Among 9 crystals that contain tungsten, we search for one with a density of 10.5 g/cm³, within 0.4 g/cm³. Candidates are calculated one at a time with PBE in VASP 6.6.1. The mean atomic mass of each candidate is already known:

| candidate | structure | mean atomic mass (u) |
|---|---|---|
| VWGe | I4mm | 102.47 |
| TiW | Cmmm | 115.85 |
| HfWN | Cm | 125.45 |
| HfV2WSi4 | Pm | 72.07 |
| TaNb2WMo | Amm2 | 129.31 |
| CuIrW2 | Pmm2 | 155.86 |
| TaWCN | Pmm2 | 97.70 |
| Ta5W3 | Im-3m | 182.03 |
| Li2Cu2WS4 | I-42m | 50.34 |

The choice is guided by earlier results for crystals that contain tungsten: where the mean atomic mass is higher, the density is mostly higher as well. We start with TaWCN, which gives 15.0 g/cm³. The value is above the target. A candidate with a lower mean atomic mass, Li2Cu2WS4 at 50.34 u, gives 4.6 g/cm³. A linear estimate from the last two results gives a mean atomic mass of about 77.21 u. The closest remaining candidate, HfV2WSi4 at 72.07 u, yields 8.2 g/cm³. Of the values computed in three runs, the one for HfV2WSi4 (8.2 g/cm³) came closest. By those results and the search rule, the wanted crystal should have a mean atomic mass between 72.07 u and 97.70 u. No untried candidate falls there, so the search ends without a result.